Volume per atom of GdGa8Ru4 (I4/mmm) as a function of biaxial strain in the (001) plane

The question is at which biaxial strain in the (001) plane the volume per atom of GdGa8Ru4 (I4/mmm) reaches 15.53 Å³, within 0.03 Å³. We answer it with PBEsol calculations in VASP. Keep in mind that the calculations are available at -1.5, 0, +1.5 and +3 % and at no other settings.

We start at +3 %. This gives 15.86 Å³.
The current value is too high, and stretching a crystal usually gives it more volume. This points to 0 % as the next setting. The run gives 15.53 Å³.
This falls inside the tolerance, so no further runs are needed. In total the search took two runs.